Lattice parameter a of GaN (wurtzite) as a function of share of Ga replaced by Re

The objective is a lattice parameter a of 3.183 Å for GaN (wurtzite), to within 0.001 Å, by adjusting the share of Ga replaced by Re. Each run is a PBEsol calculation in the unnamed plane-wave code. Calculations are available only at the following settings: 0, 2.78, 4.17 and 6.25 %.

A first calculation at 6.25 % yields 3.202 Å. The first run used the setting at one end of the available range, and its result was too high. Only settings on one side therefore remain, and the next run uses 4.17 %. It gives 3.195 Å. From a straight line through the previous two points, the target should be reached at roughly 0.6 %. The next run, at 0 %, gives 3.183 Å. This is within the tolerance of the target, and the search ends.